This entry tracks a search over biaxial strain in the (0001) plane for NaYAsBr (R3m). The target is a band gap of 1.70 eV within 0.02 eV, and each run uses LDA in the unnamed plane-wave code. Runs can be done at -2, -1, 0, +1 and +2 % only.

First run at +2 %: 2.03 eV.

With the starting run at the edge of the range and its value too high, all remaining candidates lie on one side. Result for 0 %: 1.89 eV.

Fitting a straight line to the last pair of runs points to about -2.7 %. At -2 %, the nearest setting on offer, the result is 1.71 eV.

This meets the tolerance. Search finished.